### Biaxial strain in the (10-10) plane as a control on the mean nearest-neighbour distance of NaBiO2 (R-3m)

Calculations with SevenNet-0+D3(BJ) in SevenNet are used to determine the biaxial strain in the (10-10) plane at which NaBiO2 (R-3m) has a mean nearest-neighbour distance of 2.432 Å, to within 0.001 Å. No settings other than 0, +1.5, +3 and +4.5 % were considered in the runs.

The search opens with a run at +1.5 %, which gives 2.436 Å. As the result is too high and the direction of change is not yet known, a second calculation at +4.5 % follows, giving 2.427 Å.

Fitting a straight line to the last two results gives an estimate of about +2.8 %. The nearest available choice is +3 %, where the calculation returns 2.432 Å. This meets the target of 2.432 Å within the tolerance, which concludes the search after three runs.

The following table summarizes each of the runs described above, in order of execution.

```
strain (%)  mean nearest-neighbour distance (Å)
1.5                                       2.436
4.5                                       2.427
3                                         2.432
```